We searched for the pressure at which ZrN (rock salt) had a volume per atom of 12.06 Å³, allowing a deviation of 0.02 Å³. All runs used r2SCAN in the unnamed plane-wave code. We restricted ourselves to 0, 2.5, 5, 7.5 and 10 GPa, because no calculations could be carried out at any other setting.

We began with a run at 5 GPa, which gave 11.84 Å³. We were too low at this stage. Since pressure lowers the volume per atom, we moved to 0 GPa, on the side that should correct this. That run gave 12.06 Å³. The value lay within the tolerance, and the search was complete after two runs.